The biaxial strain in the (001) plane at which Co3Ni2Si10 (C2/m) attains a given density

At what biaxial strain in the (001) plane does the density of Co3Ni2Si10 (C2/m) come to 4.974 g/cm³, within 0.010 g/cm³? This is settled by calculations with PBE in VASP. Runs could be performed at -2.4, -1.2, 0, +1.2 and +2.4 % and at no other settings.

The first run, at -2.4 %, gives 5.035 g/cm³. The result is too high, and because stretching a crystal usually lowers its density, the search moves to 0 %, where the value is 4.917 g/cm³.

A linear estimate from the last two runs puts the target near -1.2 %. The closest setting available is -1.2 %, which gives 4.975 g/cm³. The result meets the target of 4.974 g/cm³ within the tolerance, so the search stops here.